# A target Young's modulus among crystals of space group Cmm2 that contain oxygen

We seek a crystal among 11 crystals of space group Cmm2 that contain oxygen with a Young's modulus of 226 GPa, within 3 GPa. The Young's modulus is computed for one candidate at a time. The calculations use MACE-MPA-0 in MACE.

Each candidate's mean nearest-neighbour distance was calculated before. The values are listed here.

```
candidate    mean nearest-neighbour distance (Å)
Zr2GeSnO8                                 2.0063
Hf2SiSnO8                                 1.9261
HfSiSn2O8                                 1.9194
LuHf2NbO8                                 2.0465
Hf2VIrO8                                  2.0011
Hf2TaIrO8                                 2.0305
Mg2BiSb3O12                               2.0195
HfGeSn2O8                                 1.9898
TiSiSn2O8                                 1.8962
Cu2Ag2SO                                  1.9911
Hf2NbIrO8                                 2.0409
```

Among crystals of space group Cmm2 that contain oxygen, a larger mean nearest-neighbour distance mostly goes with a lower Young's modulus. Earlier results show this. We use it to pick the next candidate.

We start with Hf2NbIrO8. The result is 207 GPa.

This is too low. So a crystal with a smaller mean nearest-neighbour distance comes next. That is Hf2TaIrO8, with a mean nearest-neighbour distance of 2.0305 Å. It gives 214 GPa.

The linear estimate from the last two results is a mean nearest-neighbour distance of about 2.0127 Å. The closest remaining candidate is Zr2GeSnO8, with 2.0063 Å. Its result is 227 GPa.

This crystal meets the target of 226 GPa. The search stops here.